Memo: elastic constant C11 requirement and candidate selection among crystals that contain strontium

This memo reports a search among 13 crystals that contain strontium for one with an elastic constant C11 of 91.2 GPa, to within 9.0 GPa. Candidates are calculated one after another with WC using SIESTA. The table below lists the volume per atom of each candidate, taken from earlier calculations.

| candidate | volume per atom (Å³) |
|---|---|
| SrCaPBr (P4/mmm) | 27.7 |
| Sr2TiO4 (I4/mmm) | 13.5 |
| SrSe2 (I4/mcm) | 27.1 |
| SrSi2 (CdI2 type) | 23.1 |
| Sr3ZrTi2O9 (P-3m1) | 12.6 |
| SrS2 (I4/mcm) | 23.3 |
| SrTe2 (I4/mcm) | 33.8 |
| Sr2ZrPbO6 (P4/mmm) | 14.8 |
| Sr2AsBr (R-3m) | 32.1 |
| SrSb2O6 (P-31m) | 14.8 |
| Sr3SnO (Pm-3m) | 26.4 |
| Sr2NbPbO6 (P4/mmm) | 14.9 |
| SrCaPCl (P4/mmm) | 26.4 |

Guided by earlier results for crystals that contain strontium, where a larger volume per atom mostly came with a lower elastic constant C11, the search picks candidates accordingly.

A first calculation for Sr2AsBr returns 64.6 GPa. The value is below target. A smaller volume per atom should help, so SrCaPBr (volume per atom 27.7 Å³) was run next and gives 69.1 GPa. Since the result falls short, SrCaPCl is chosen for its smaller volume per atom of 26.4 Å³. Result: 72.5 GPa. Too low. Moving to a smaller volume per atom, the next candidate is SrSi2 (23.1 Å³), which gives 128.2 GPa. With the result too high, the search moves to SrS2, whose volume per atom is 23.3 Å³, a larger value. It yields 88.5 GPa. The crystal meets the requirement, so no further candidates are checked. Total: five runs.